**BaSrTa2O6 (Amm2): setting the mean nearest-neighbour distance by pressure**

This section looks for the pressure that brings the mean nearest-neighbour distance of BaSrTa2O6 (Amm2) to 2.1661 Å within 0.0030 Å. Each run is a PET-OMat-S calculation in UPET 0.3.1. Calculations are limited to this set: 0, 4, 8 and 16 GPa.

We start at 0 GPa and get 2.1900 Å. The result so far is too high. Since pressure usually brings the atoms closer together, the next run uses 4 GPa, which gives 2.1747 Å. Fitting a straight line to the last two points gives about 6.2 GPa. The closest setting we can use is 8 GPa, with a result of 2.1612 Å. No available setting hits the target. The settings 4 GPa and 8 GPa are neighbours, and 2.1661 Å falls between their results without either coming close enough. The best we have is 8 GPa, which gives 2.1612 Å. Interpolating linearly between them, the target would be reached at about 6.5 GPa.